Goal: among 8 films that contain silver, find one whose ionisation energy is 5.04 eV, allowing 0.06 eV either way. We run LAK in VASP for one candidate at a time. We relaxed the structures with PBE first and then ran the calculations on them. From previous calculations, we already know the band gap of every candidate. They are listed below.

| candidate | crystal structure | film | band gap (eV) |
|---|---|---|---|
| Ag2O(111) | Pn-3m | 5.6 Å | 0.845 |
| Li4AgCl5(100) | I4/mmm | 7.5 Å | 3.718 |
| K2TaAgS4(010) | Fddd | 16.9 Å | 2.242 |
| CuAgS(010) | Cmcm | 6.8 Å | 0.988 |
| Ag2SO4(001) | Fddd | 9.2 Å | 1.873 |
| InAgSe2(110) | I-42d | 10.9 Å | 1.397 |
| Ag2CO3(001) | P2_1/m | 15.0 Å | 1.174 |
| NaAgCl2(110) | – | 8 Å, Ag at the surface | 2.767 |

Among films that contain silver, a larger band gap has mostly gone together with a higher ionisation energy in earlier results, which helps guide the choice here. The first candidate is Li4AgCl5(100), and its ionisation energy comes out as 6.63 eV. To bring the value down, we choose a crystal with a smaller band gap, namely InAgSe2(110) (1.397 eV). The result is 5.91 eV. That is too high. The next candidate, CuAgS(010), has a smaller band gap (0.988 eV) and gives 5.04 eV. This is close enough to the target of 5.04 eV, so the search ends with this crystal after three runs.